Finding a crystal with the wanted maximum zone-centre phonon frequency without LO shift among crystals of space group P3m1

To find which of 12 crystals of space group P3m1 had a maximum zone-centre phonon frequency without LO shift of 283.6 cm⁻¹ (tolerance 30.0 cm⁻¹), I calculated the maximum zone-centre phonon frequency without LO shift candidate by candidate using CP2K 2026.2 with LDA. For every candidate the mean atomic mass was already available, as listed below.

```
candidate   mean atomic mass (u)
Ga2SbAs                       84
CuSbS2                        62
CuAsPCl                       51
MoSiC2                        37
Al3CoCu                       41
SiC                           20
B2PN                          17
In2SbAs                      107
AlGaInN3                      42
Mo4Te7Se                     113
Cd2PI                         96
Al2GaSbAs2                    66
```

Earlier results for crystals of space group P3m1 showed that those with a higher mean atomic mass mostly had a lower maximum zone-centre phonon frequency without LO shift, so I used that to guide the choice. First I calculated CuSbS2. Its maximum zone-centre phonon frequency without LO shift was 344.4 cm⁻¹. The result was above the target, so the next candidate needed a higher mean atomic mass. I chose Al2GaSbAs2 (66 u), which gave 372.1 cm⁻¹. The step to Al2GaSbAs2 led away from the target, against expectation, so the mean atomic mass did not tell the whole story. The search continued. Since the value was too high, I went for Ga2SbAs, with a higher mean atomic mass of 84 u. It came out at 257.4 cm⁻¹. That matched the target of 283.6 cm⁻¹ within the tolerance, which made this crystal the answer.